I tried to determine the pressure at which Zn2Cd4TeS5 (P3m1) reaches a lattice parameter a of 4.107 Å, allowing a deviation of 0.002 Å. All runs were done with r2SCAN+D3(BJ) in the unnamed plane-wave code. Only 0, 0.5, 1 and 2 GPa could be used as settings in my runs.

My first run, at 0.5 GPa, gave 4.094 Å.
The value so far was too low. Since pressure usually shortens the lattice parameters, I moved to 0 GPa, which gave 4.106 Å.
The result is within the tolerance, which ended the search after two runs.